Finding a crystal with a given substitution energy among tin-doped crystals

The task is to find which of 12 tin-doped crystals has a substitution energy of 6.724 eV, give or take 0.300 eV. Each candidate is calculated in turn with r2SCAN, using VASP.

Previous calculations have established the distance to the site's neighbours of every candidate. These values are collected in the following table.

```
candidate,crystal structure,defect,mean distance to neighbours (Å)
Bi3SbTe6,–,"Sn-doped, sheet, cell of 20 atoms",3.10
Zr2InC,P6_3/mmc,"Sn-doped, cell of 32 atoms",3.26
MnGa2S4,I-4,"Sn-doped, cell of 35 atoms",2.56
ScAlO3,R3c,"Sn-doped, cell of 40 atoms",2.15
Hf2TaNbN4,P-6m2,"Sn-doped, cell of 32 atoms",2.40
AlInSbP,P3m1,"Sn-doped, cell of 36 atoms",2.71
Ta2O5,Cmmm,"Sn-doped, cell of 28 atoms",2.05
Zr2TaNb5N5,Pmm2,"Sn-doped, cell of 26 atoms",2.33
La2BiO2,I4/mmm,"Sn-doped, cell of 25 atoms",3.93
Al2GaInSb4,Amm2,"Sn-doped, cell of 32 atoms",2.90
Ti3CN2,P-3m1,"Sn-doped, cell of 24 atoms",2.16
BaCu2As2,I4/mmm,"Sn-doped, cell of 25 atoms",2.63
```

Earlier results for tin-doped crystals show that those with a larger distance to the site's neighbours mostly have a lower substitution energy. This trend guides the choice among the candidates.

1. We start with Sn-doped Bi3SbTe6. Its substitution energy is 0.387 eV.
2. Too low, so we move to a smaller distance to the site's neighbours. The choice is Sn-doped Ta2O5, whose distance to the site's neighbours is 2.05 Å, and its result is 6.719 eV.

With this, the target of 6.724 eV is met within the tolerance, and the search among the crystals is over.